For a set of 11 crystals that contain selenium, the task is to find one with a volume per atom of 22.166 Å³, within 0.500 Å³. Candidates are calculated one by one with PBEsol in VASP. Each candidate's mean atomic mass is known in advance and is given in the following table.

| candidate | structure | mean atomic mass (u) |
|---|---|---|
| InSb3Te4Se2 | Cm | 114.84 |
| CaMgSc4Se8 | F-43m | 62.57 |
| Zn3CdSe4 | Cm | 78.05 |
| GeSn3Se2S6 | P1 | 64.92 |
| Ti5Se2S2 | C2/m | 51.27 |
| Zn4Se3O | Cm | 64.30 |
| Ca2TeSeO6 | Pm | 38.27 |
| Zr2Zn2Cu3AgSe8 | C2 | 77.72 |
| Mg3Zn3SeO5 | R32 | 35.67 |
| Ge2Sn2SeS3 | Pm | 69.73 |
| SnSe | NiAs type | 98.84 |

Earlier results for crystals that contain selenium show that those with a higher mean atomic mass mostly have a larger volume per atom. This was used to guide the choice of the next candidate.

1. The first candidate is InSb3Te4Se2, and its volume per atom comes out as 29.688 Å³.
2. Too high, so a crystal with a lower mean atomic mass is tried: Zn3CdSe4, at 78.05 u, which gives 23.842 Å³.
3. From a straight line through the last two results, the target should lie at a mean atomic mass of about 67.50 u. Ge2Sn2SeS3, at 69.73 u, is the nearest of those left and gives 22.283 Å³.

This crystal is therefore the one the search was looking for.